# Search among crystals of space group P-6m2 for a given maximum zone-centre phonon frequency without LO shift

Goal: a maximum zone-centre phonon frequency without LO shift of 650 cm⁻¹, within 20 cm⁻¹, among 13 crystals of space group P-6m2. One candidate per run, calculated with MACE-MPA-0 in MACE. The table lists the mean nearest-neighbour distance for each candidate, taken from earlier calculations.

| candidate | mean nearest-neighbour distance (Å) |
|---|---|
| GaInAg2O4 | 2.113 |
| Ti4AlAsC2 | 2.282 |
| CaAlGe | 2.732 |
| Ga2CdSnO6 | 2.042 |
| TbGaAs | 2.746 |
| TiCo2Pt2Ge | 2.496 |
| CuRu5 | 2.645 |
| Pb6TeSe4S | 3.034 |
| VCo2Pt2Ge | 2.450 |
| Li2SnPbO4 | 2.131 |
| CaCdAsBr | 2.786 |
| Tl3BrCl2 | 3.309 |
| W2MoN3 | 2.168 |

Among crystals of space group P-6m2, earlier results show that a larger mean nearest-neighbour distance mostly goes with a lower maximum zone-centre phonon frequency without LO shift. This guides the choice of candidates.

First, CaCdAsBr is calculated. Its maximum zone-centre phonon frequency without LO shift is 214 cm⁻¹. Since the value is too low, the next candidate is Ga2CdSnO6, whose mean nearest-neighbour distance is smaller (2.042 Å). Result: 642 cm⁻¹. The search stops here, since this crystal matches 650 cm⁻¹.